Tuning the band gap of K6CrIrF12 (R-3m) by pressure

At which pressure does K6CrIrF12 (R-3m) reach a band gap of 2.7 eV, within 0.1 eV? We answer this with PBE calculations in VASP. We can run at 0, 2, 4 and 8 GPa only.

The first run, at 4 GPa, gives 2.5 eV.

This lies below the target. A second run at 2 GPa sets the direction and gives 2.4 eV.

Next, a linear estimate: about 8.0 GPa. The nearest available setting is 8 GPa, and it gives 2.7 eV.

The target of 2.7 eV is thus met within the tolerance after three runs.